# Looking for the biaxial strain in the (001) plane that gives HfNiGe (half-Heusler) the wanted minimum direct gap

Goal for HfNiGe (half-Heusler): find the biaxial strain in the (001) plane at which its minimum direct gap reaches 1.78 eV, within 0.01 eV. We calculate this with G0W0@PBEsol in VASP 6.6.1. The crystal structures were relaxed beforehand with PBEsol. The available settings are limited to -3.6, -2.4, -1.2 and 0 %, and the answer must be sought among these.

The first run, at 0 %, gives 1.90 eV.

Since the first run already used an extreme setting and its value was too high, the search can only move one way. -2.4 % is next and gives 1.78 eV. This falls within the tolerance of the target, and the search ends after two runs.